Surface energy of CaMgSi (Pnma) as a function of thickness of a film with (001) faces

The question is at which thickness of a film with (001) faces the surface energy of CaMgSi (Pnma) comes to 0.930 J/m² to within 0.006 J/m². It is answered by calculations with PBEsol in GPAW 26.7.0. Calculations can be carried out at the following settings only: 4.1, 8.2, 12.4 and 16.5 Å.

Starting at 16.5 Å, the calculation yields 0.955 J/m². The first run used an end setting of the range and its result was too high, so only settings on one side remain. The next is 8.2 Å, which gives 0.934 J/m². This meets the target of 0.930 J/m² within the tolerance, and the search stops here.